## Finding the strain along [010] under uniaxial stress that gives VBiS4 (P2/m) the wanted density

At which strain along [010] under uniaxial stress does the density of VBiS4 (P2/m) come to 5.309 g/cm³, within 0.005 g/cm³? We answer this with PBE+D3(BJ) calculations in VASP 6.6.1. Calculations are only available at the following settings: -1.5, -0.75, 0, +0.75 and +1.5 %.

The starting point is −0.75 %, with a result of 5.340 g/cm³.

The value so far is too high. Since stretching a crystal usually lowers its density, the next setting to try is 0 %, which gave 5.318 g/cm³.

The direction was right, the distance too short. A run further along at +1.5 % gives 5.273 g/cm³.

With the target between the values at 0 % and +1.5 %, a run at +0.75 %, which sits between them, is the obvious next step. It gives 5.295 g/cm³.

Neither 0 % nor +0.75 % gets within the tolerance of the target, although 5.309 g/cm³ sits between their results and the two settings are neighbours. The closer result belongs to 0 %, at 5.318 g/cm³. Drawing a straight line between the two results, the target would be reached at about +0.29 %.